### Strain along [100] under uniaxial stress and the effective hole mass of Mg2SiGeN4 (Pc): locating a target value

Find the strain along [100] under uniaxial stress for which the effective hole mass of Mg2SiGeN4 (Pc) equals 1.461 mₑ, within 0.007 mₑ. The calculations use LDA and run in VASP. Only the following settings can be computed: -2, -1, 0, +1 and +2 %.

First, a run at +2 %. This gives 1.614 mₑ. Step 2. The value from the first run is too high. That run used an end setting, so all remaining settings lie on one side of it. We take +1 % next. The result is 1.562 mₑ. A straight line through the last two runs reaches the target at about -0.9 %. The nearest setting available is -1 %. It gives 1.488 mₑ. Fit a straight line to the last two points. The target falls at about -1.7 %. So the next run is at -2 %. It gives 1.465 mₑ. This value is close enough to the target of 1.461 mₑ. The search stops here.